## Crystals that contain antimony: selection by mean nearest-neighbour distance

Calculations with PBE in VASP are made for one candidate after another, to find which of 11 crystals that contain antimony has a mean nearest-neighbour distance of 2.744 Å within 0.030 Å. Known values of the mean atomic mass for the candidates are as follows.

```json
[
  {"candidate": "Ga5InSb3As2P", "structure": "Cm", "mean atomic mass (u)": 84.1},
  {"candidate": "CrMoSb4", "structure": "P2", "mean atomic mass (u)": 105.8},
  {"candidate": "Ge2Sb2Te2Se2S", "structure": "Cm", "mean atomic mass (u)": 92.7},
  {"candidate": "In5Bi2Sb3", "structure": "R3m", "mean atomic mass (u)": 135.7},
  {"candidate": "TiZnSbN", "structure": "P3m1", "mean atomic mass (u)": 62.3},
  {"candidate": "LaTi2SbO6", "structure": "R3", "mean atomic mass (u)": 45.2},
  {"candidate": "Ni2SbTe2", "structure": "P6_3/mmc", "mean atomic mass (u)": 98.9},
  {"candidate": "PdSb", "structure": "P6_3/mmc", "mean atomic mass (u)": 114.1},
  {"candidate": "Ga3BSb4N8", "structure": "Pm", "mean atomic mass (u)": 51.2},
  {"candidate": "In2SbAs", "structure": "P3m1", "mean atomic mass (u)": 106.6},
  {"candidate": "Ga7Sb2As5", "structure": "R3m", "mean atomic mass (u)": 79.0}
]
```

Earlier results for crystals that contain antimony show that those with a higher mean atomic mass mostly have a larger mean nearest-neighbour distance. This guides the choice of candidates.

The calculation for Ge2Sb2Te2Se2S, the first candidate, gives a mean nearest-neighbour distance of 2.645 Å. The value lies below the target. The next candidate has a higher mean atomic mass: Ni2SbTe2, at 98.9 u, which gives 2.589 Å. Contrary to expectation, the result for Ni2SbTe2 moved away from the target. This shows that the mean atomic mass alone is not decisive. The search proceeds. As the value is below the target, In2SbAs is tried next, having a higher mean atomic mass (106.6 u). It yields 2.734 Å. With the target at 2.744 Å, this result is close enough, and the search concludes with this crystal.